We searched for the strain along [001] under uniaxial stress at which the volume per atom of MnCo4Ni3 (P-4m2) equals 11.229 Å³ to within 0.006 Å³. All runs used MACE-MPA-0 as implemented in MACE. Runs can be performed at -2, -1, 0, +1 and +2 %, and at no other setting.

The starting point was 0 %, which gave 11.192 Å³.

So far the result is too low. It is known that stretching a crystal usually gives it more volume. The search therefore moves to +1 %. There the value is 11.226 Å³.

This meets the tolerance. In total, the search required two runs.